# Screening of films that contain germanium for a chosen electron affinity

I wanted to find which of 9 films that contain germanium has an electron affinity of 5.469 eV, within 0.050 eV, calculating the electron affinity for one candidate at a time with PBE+D3(BJ) in VASP 6.6.1. All structures used here had first been relaxed with PBE. The table below gives the band gap of each candidate, taken from earlier calculations.

```
candidate         crystal structure                              film  band gap (eV)
Si3GeC2(100)                   Imm2                             9.7 Å            0.5
SnGeSiC(11-20)                 P3m1                             7.5 Å            0.2
Ge2N2O(010)                  Cmc2_1                             5.8 Å            1.4
Ge3N4(0001)                  P6_3/m                             4.7 Å            0.4
Ge5Sn5H4(110)                     –  11 Å, H-capped, H at the surface            0.3
SiGeO4(100)                    Cmmm                            12.3 Å            2.6
Al8SiGeC4(11-20)                  –            7 Å, Ge at the surface            0.3
Ge2SnPb(11-20)                 P3m1                             8.9 Å            0.2
Si2Ge2SnC(010)                   Cm                             7.4 Å            0.3
```

Among films that contain germanium, earlier results indicate that a larger band gap usually comes with a larger electron affinity. This tells me which candidate to try.

My first calculation was for Ge2N2O(010). It gave 4.987 eV.

To bring the value up, I picked SiGeO4(100), with a larger band gap (2.6 eV), and got 5.454 eV.

That matches the target of 5.469 eV within the tolerance, so this is the crystal I was after.